We have 12 crystals that contain yttrium and want the one whose band gap is 3.59 eV, give or take 0.10 eV. Each candidate is calculated separately with PBE in CP2K. From earlier calculations we already know the formation energy of each candidate:

| candidate | formation energy (eV/atom) |
|---|---|
| BaYAg2O5 (P4/mmm) | -1.5305 |
| NaYF4 (R-3m) | -3.6508 |
| La2LuY3O9 (Cm) | -3.4254 |
| Y2Al3N5 (Immm) | -1.1485 |
| YAl4N5 (I4/m) | -1.1405 |
| YNiRh4 (Cmmm) | -0.3171 |
| YTaSiGe (Pc) | -0.4495 |
| YSc2AlN4 (Cmme) | -1.5182 |
| Y6ScInN8 (R-3m) | -1.5363 |
| YGaN2 (R3m) | -0.8222 |
| LuYMgOs (F-43m) | -0.1156 |
| Li3YBi2 (P-3m1) | -0.6752 |

For crystals that contain yttrium, previous results suggest that the formation energy and the band gap tend to move in opposite directions. So a candidate with a higher formation energy is likely to have a smaller band gap. I started with YAl4N5, which gives 2.50 eV. Too low. A lower formation energy should help, so Y6ScInN8 is next, with a formation energy of -1.5363 eV/atom, and it gives 0.42 eV. Contrary to the rule of thumb, Y6ScInN8 ends up further from the target, so other things besides the formation energy matter. To bring the value up, the next candidate needs a lower formation energy. That is La2LuY3O9, with -3.4254 eV/atom, which gives 3.64 eV. So this crystal is the one, found after three runs.